This section follows a search for the pressure that gives Co3RuSi8 (Cmmm) a volume per atom of 12.344 Å³, within 0.040 Å³, the volume per atom being calculated with PBEsol in VASP. The calculations, however, can be carried out only at the settings 0, 4, 8 and 12 GPa, and the answer must therefore be sought among these values.

We begin at 8 GPa, where the calculation gives 12.579 Å³.

It is known that pressure lowers the volume per atom. With the current value too high, this fixes the side on which the search must continue, and the run with 12 GPa returned 12.366 Å³. This meets the target 12.344 Å³ within the tolerance, which concludes the search after two runs.